The minimum direct gap of SrO (rock salt) is calculated at several values of biaxial strain in the plane normal to [001] with PBE in the unnamed code, until it reaches 3.37 eV to within 0.01 eV. Calculations are available only at -2.5, -1.5, -1 and 0 %.

At 0 %, the first calculation gives 3.42 eV. A value above the target from the first run, taken at an end of the range, leaves only one direction open. Next in that direction is −1.5 %, with a result of 3.34 eV.

The last two runs, joined by a straight line, reach the target at approximately −0.94 %. The next run is therefore at −1 %, which gives 3.37 eV. This lies within the tolerance, so the search ends here.

Each calculation mentioned above appears in the following table, ordered as it was run.

| strain (%) | minimum direct gap (eV) |
|---|---|
| 0 | 3.42 |
| −1.5 | 3.34 |
| −1 | 3.37 |